Biaxial strain in the (0001) plane as a means of setting the band gap of AlGaIn2O6 (P-6m2)

This page records a search for the biaxial strain in the (0001) plane that brings the band gap of AlGaIn2O6 (P-6m2) to 1.97 eV (tolerance 0.01 eV), using PBEsol as implemented in Quantum ESPRESSO. Only the following settings can be computed: -2.25, -1.5, -0.75 and 0 %.

The first run, at 0 %, gives 1.85 eV.
The value from the first run, taken at an end of the range, was too low. Since the search cannot go further in that direction, it proceeds to -0.75 %, where the value is 1.91 eV.
A linear estimate from the last two results places the target near -1.50 %, so the next run is made at -1.5 %, yielding 1.97 eV.
The result is within the tolerance, so no further runs are needed. The search required three runs in total.

All of the runs discussed so far are collected in the table below, in chronological order.

| strain (%) | band gap (eV) |
|---|---|
| 0 | 1.85 |
| -0.75 | 1.91 |
| -1.5 | 1.97 |